# Choice of strain along [001] under uniaxial stress for a target density of WMo7 (Im-3m)

The density of WMo7 (Im-3m) should reach 11.42 g/cm³, within 0.01 g/cm³. The strain along [001] under uniaxial stress needed for this is found by EAM calculations in LAMMPS 22 Jul 2025. Results can be obtained for -3, -2, -1 and 0 %, but not for intermediate or other settings.

The run at 0 % comes first and gives 11.32 g/cm³. The result so far is too low. The search continues on the side indicated by the fact that stretching a crystal usually lowers its density, with −2 % giving 11.42 g/cm³. The result meets the target of 11.42 g/cm³ within tolerance, so the search stops here, after two runs.